Goal: the share of Pd replaced by Rh at which the linear thermal expansion coefficient at 300 K of Pd (fcc) reaches 7.67 ×10⁻⁶/K, within 0.10 ×10⁻⁶/K. Calculations use PBEsol in VASP. The available settings are 0, 25, 50, 75 and 100 %. No others can be run.

First setting 50 %. The value comes out as 9.12 ×10⁻⁶/K. Above target. With one point the trend is unknown, so 100 % is tried next. Result: 7.69 ×10⁻⁶/K. This is within the tolerance. The search ends here.